Using PBEsol in the unnamed plane-wave code, runs at several settings of biaxial strain in the (111) plane are made until the density of MnTe (rock salt) lies within 0.005 g/cm³ of 6.875 g/cm³. Only the following settings are available: 0, +0.5, +1 and +1.5 %.

Starting at +0.5 %, the result is 6.910 g/cm³. Here the value is too high. It is known that stretching a crystal usually lowers its density, so +1.5 % is chosen next. The run gives 6.836 g/cm³.

From the last two runs, a linear estimate gives about +0.97 %. Of the settings available, +1 % is nearest: 6.873 g/cm³. Since this lies within the tolerance of the target value, no further runs are needed.